What pressure brings the lattice parameter a of Al3NiPt (P3m1) to 4.11 Å? We accept anything within 0.01 Å and find it with r2SCAN calculations in VASP. The list of possible settings is short: 0, 4, 8, 12 and 16 GPa. Nothing outside that list can be run.

The first run is at 12 GPa, and it gives 4.01 Å. Here the physics tells us where to go: pressure usually shortens the lattice parameters. Our value is too low, so we step to 4 GPa and get 4.08 Å. If we draw a straight line through the last two points, it hits the target near 0.6 GPa. So we run at 0 GPa, the closest available setting, and get 4.11 Å. This result is close enough to the target of 4.11 Å, which ends the search.